The aim is to find, among 12 crystals of space group P4/mmm, a crystal whose elastic constant C11 is 303.29 GPa within 10.00 GPa. Each candidate is calculated in turn with PBE in the unnamed plane-wave code.

The following values of mean nearest-neighbour distance for the candidates come from earlier calculations.

```
candidate,mean nearest-neighbour distance (Å)
K2OsMoO6,2.1126
TiAlIr2,2.6780
MgHfAl2O6,1.9665
Ni2AuSn,2.7073
Nb2SiC,2.4194
LaHf2CuO6,2.2096
Ta2SiC,2.4146
YCd4AsO4,2.3414
Ti2MnRu,2.6137
NaBi,3.4444
ReWO6,1.8903
V2SiC,2.2735
```

Earlier results for crystals of space group P4/mmm link mean nearest-neighbour distance and elastic constant C11: where the mean nearest-neighbour distance is larger, the elastic constant C11 is mostly lower. This rule guides the search.

The first candidate is YCd4AsO4, and its elastic constant C11 comes out as 135.01 GPa. That is too low, so a crystal with a smaller mean nearest-neighbour distance comes next: ReWO6, with 1.8903 Å. It gives 621.62 GPa. The last two results, joined by a straight line, suggest a mean nearest-neighbour distance of about 2.1854 Å. Among the remaining crystals, LaHf2CuO6 at 2.2096 Å is closest. It gives 307.99 GPa. This crystal is the one that was looked for, so the search ends here.